### A target maximum zone-centre phonon frequency without LO shift among crystals of three elements

One candidate at a time, the maximum zone-centre phonon frequency without LO shift of 16 crystals of three elements is calculated with LDA in SIESTA until one comes to 620.29 cm⁻¹ within 20.00 cm⁻¹. Earlier calculations supply the volume per atom for the candidates, tabulated here.

\begin{tabular}{lrr}
\hline
candidate & structure & volume per atom (Å³) \\
\hline
WPI & P-6m2 & 19.64 \\
ZrGeO4 & Cmmm & 11.02 \\
MgSnPb & Fmmm & 25.50 \\
AuIrTe2 & R-3m & 26.78 \\
Zn3TeS2 & P3m1 & 21.14 \\
NaLiCl2 & P4/mmm & 18.37 \\
Ba2ZrS4 & I4/mmm & 26.49 \\
AsTe3H & R-3 & 23.02 \\
GeSb2Se4 & R-3m & 23.94 \\
IrRuO4 & Cmmm & 10.18 \\
ScNiSb & half-Heusler & 17.87 \\
CuPdO2 & R-3m & 10.59 \\
Sc4InN5 & C2/m & 11.21 \\
Ca3SnO & Pm-3m & 20.90 \\
MgZnTe2 & P3m1 & 30.27 \\
TiSiC2 & P6\_3mc & 11.45 \\
\hline
\end{tabular}

Earlier results suggest that, within crystals of three elements, the maximum zone-centre phonon frequency without LO shift is mostly lower where the volume per atom is larger. This informs the next choice. First comes GeSb2Se4. Its maximum zone-centre phonon frequency without LO shift is 198.79 cm⁻¹. As the value is below the target, Sc4InN5 is chosen next for its smaller volume per atom of 11.21 Å³. It yields 610.99 cm⁻¹. Close enough to 620.29 cm⁻¹, so this crystal is the one looked for.